### Selection of a crystal by effective hole mass from crystals that contain tellurium

We sought, among 13 crystals that contain tellurium, a crystal with an effective hole mass of 0.29 mₑ to within 0.03 mₑ. Candidates were calculated one after another with PBEsol using VASP.

Earlier calculations provide the band gap for all candidates, as summarised below.

| candidate | structure | band gap (eV) |
|---|---|---|
| Mg5TeSe4 | I-4m2 | 1.8 |
| Cd4HgTe5 | I-4 | 0.3 |
| Zn2Pb2TeSe3 | Pm | 0.6 |
| Mg2Zn2TeSe3 | Pm | 1.4 |
| Mg2AlCuTe4 | I-42m | 1.4 |
| CaCu2SiTe4 | I-42m | 0.8 |
| Zn5TeSe2S2 | R3m | 0.3 |
| SnTeO4 | Pnma | 1.5 |
| KInTe2 | I4/mcm | 0.9 |
| Zn10Te3SeS6 | P1 | 1.5 |
| La8TeSe2SO8 | C2/m | 2.1 |
| Zn2CdHgTe4 | I-4 | 0.5 |
| Hg2PbTe2Se | Cm | 0.4 |

For crystals that contain tellurium, earlier results indicate that the effective hole mass is mostly larger where the band gap is larger. The search made use of this relation.

The first candidate, Mg5TeSe4, gives an effective hole mass of 0.71 mₑ. As the result exceeds the target, we turned to a crystal with a smaller band gap, namely Mg2Zn2TeSe3 (1.4 eV), which yields 0.28 mₑ. With the tolerance met, this crystal is identified as the one sought.